Finding the biaxial strain in the (001) plane that gives Co2NiPtGe8 (C2/m) a chosen density

I tried to determine the biaxial strain in the (001) plane at which Co2NiPtGe8 (C2/m) reaches a density of 8.294 g/cm³, allowing a deviation of 0.009 g/cm³. All runs were done with PBEsol in CP2K 2026.2. The settings available to me were -0.8, 0, +0.8 and +1.6 %, and no others.

I started at 0 % and got 8.235 g/cm³.

The value so far was too low. Since stretching a crystal usually lowers its density, I moved to -0.8 %, which gave 8.293 g/cm³.

That is close enough to the target of 8.294 g/cm³, and the search ended after two runs.